Question: which of 12 crystals that contain cadmium has a minimum direct gap of 1.58 eV, within 0.05 eV? The minimum direct gap is calculated with PBE in FLEUR, one candidate at a time.

Known beforehand: the mean atomic mass of every candidate.

| candidate | structure | mean atomic mass (u) |
|---|---|---|
| MgZn2CdS4 | P3m1 | 49.5 |
| MgCd2Te3 | P3m1 | 105.3 |
| Zn2Cd3S5 | R3m | 62.8 |
| Zn2Cd2TeSe3 | Pmm2 | 90.0 |
| ZnCdHgS3 | P3m1 | 79.1 |
| Cd4Te3Se | P-43m | 113.9 |
| Mg3CdO4 | Pm-3m | 31.2 |
| ZnCd3Se3S | R3m | 83.9 |
| HfCdSb2 | P3m1 | 133.6 |
| La2CdS4 | spinel | 74.1 |
| Be2Cd3S5 | R3m | 51.6 |
| Zn2CdTe3 | P3m1 | 104.3 |

Earlier results for crystals that contain cadmium show a trend. Those with a higher mean atomic mass mostly have a smaller minimum direct gap. This guides the choice.

1. First candidate: Zn2Cd3S5, giving 1.19 eV.
2. Since the result is too low, the next candidate has a lower mean atomic mass. This is MgZn2CdS4, with 49.5 u. Its result: 1.61 eV.

The tolerance is met, so this is the crystal we wanted.